Target for ZrHfO4 (Pc): a density of 8.09 g/cm³, within 0.01 g/cm³. I vary the strain along [001] under uniaxial stress and calculate each setting with SevenNet-0 in SevenNet. The settings available to me are -2.4, -1.6, -0.8 and 0 %, and no others.

At 0 % the first run gives 8.03 g/cm³. Stretching a crystal usually lowers its density. With the current value too low, that points me to -0.8 %, and the run there gives 8.06 g/cm³.

The linear estimate from the last two runs is about -1.60 %. Nearest setting available: -1.6 %. Result: 8.09 g/cm³. That is within the tolerance, so I stop here after three runs.

For reference, here are all the runs, in the order I ran them.

| strain (%) | density (g/cm³) |
|---|---|
| 0 | 8.03 |
| -0.8 | 8.06 |
| -1.6 | 8.09 |